Which share of Ge replaced by C gives Si5Ge3Sn2 (Cm) the wanted lattice parameter b

We searched for the share of Ge replaced by C that gave Si5Ge3Sn2 (Cm) a lattice parameter b of 3.8899 Å, within 0.0200 Å. The calculations used PBEsol in VASP. The available settings were 0, 33.3, 66.7 and 100 %. No others could be used.

We started at 66.7 %. The result was 3.7347 Å.

The value lay below the target. One run could not tell us which way to move. At 33.3 %, we got 3.8868 Å.

This lay within the tolerance of the target, so we stopped.